The question for this part of the work was which of 12 crystals that contain ruthenium reaches a minimum direct gap of 1.05 eV, within 0.04 eV. We answered it with LDA calculations in GPAW 26.7.0, one candidate after another. Earlier calculations have already given the volume per atom for every candidate, and these values are collected in the following table.

```
candidate              volume per atom (Å³)
Ru4Si3Ge (R3)                          13.0
RuAs2 (Pnnm)                           16.2
NbRuAs (half-Heusler)                  16.8
Fe3RuC4 (R3)                            8.6
RuS2 (Pa-3)                            14.2
RuP4 (P2_1/c)                          15.0
RuSe2 (Pnnm)                           17.6
RuAsS (P2_1/c)                         15.6
NbRuSb (half-Heusler)                  18.7
TiAl2Ru (F-43m)                        13.8
RuSi (P2_13)                           12.7
ZrAl2Ru (F-43m)                        15.3
```

Among crystals that contain ruthenium, a larger volume per atom has generally gone together with a larger minimum direct gap in earlier results, so the search was steered accordingly. The search opened with RuSi, which gave 0.31 eV. Since the value lay below the target, the next candidate was RuSe2, which has a larger volume per atom of 17.6 Å³, and its calculation returned 1.04 eV. This is the crystal that was sought, so the search ended here after two runs.